At which biaxial strain in the (100) plane does the extinction coefficient at 193 nm of MgSiAs2 (I-42d) come to 2.60, within 0.01? We answer this with r2SCAN (shifted to the r2SCAN0 gap) runs in VASP 6.6.1. We can run the calculations only at -4.5, -3, -1.5 and 0 %.

First run at −3 %: 2.75.

The result lies above the target. To find out which way to go, we run at 0 % and get 2.60.

The value is close enough to 2.60, so the search closes after two runs.